This section determines, by calculation with PBE in Quantum ESPRESSO, the share of Cd replaced by Hg that gives Cd8Te6SeS (Pmm2) a mean nearest-neighbour distance of 2.760 Å to within 0.001 Å. At settings other than 0, 37.5, 50, 75 and 100 %, no runs could be done.

At 37.5 %, the first calculation yields 2.753 Å. The result falls short of the target, and one run alone does not show which way the setting should change. A second run at 50 % gives 2.756 Å. A straight line through the last two runs reaches the target at about 67 %. The nearest available setting is 75 %, which gives 2.760 Å. With this value the tolerance is met, and the search is complete.